Search for a target density among crystals of two elements

A crystal with a density of 8.245 g/cm³ within 0.300 g/cm³ is sought among 10 crystals of two elements. The calculations, performed one candidate at a time, employ PBE in Quantum ESPRESSO.

For every candidate, the mean atomic mass is available beforehand and is summarized in the table.

```
candidate    structure  mean atomic mass (u)
MgO          rock salt                 20.15
CoRu              R-3m                 80.00
InAg              P3m1                111.34
ZrTe           WC type                109.41
VSi        zinc blende                 39.51
MnCo            P4/mmm                 56.94
LaSi2         I4_1/amd                 65.03
TiAu         CsCl type                122.42
Fe3Ni       Cu3Au type                 56.56
ScCd3         P6_3/mmc                 95.55
```

Earlier results for crystals of two elements show that those with a higher mean atomic mass mostly also have a higher density. This tendency guides the choice of candidates. The search starts with ScCd3, which gives 7.290 g/cm³. This result is too low, so a crystal with a higher mean atomic mass is chosen next: ZrTe, with a mean atomic mass of 109.41 u. It gives 7.465 g/cm³. The result being too low, the search proceeds to TiAu, whose mean atomic mass of 122.42 u is higher. It returns 11.728 g/cm³. Drawing a straight line through the last two points, the target corresponds to a mean atomic mass near 111.79 u. Of those left, InAg is closest at 111.34 u, and its result is 8.440 g/cm³. This identifies the crystal sought, and no further candidates need to be examined.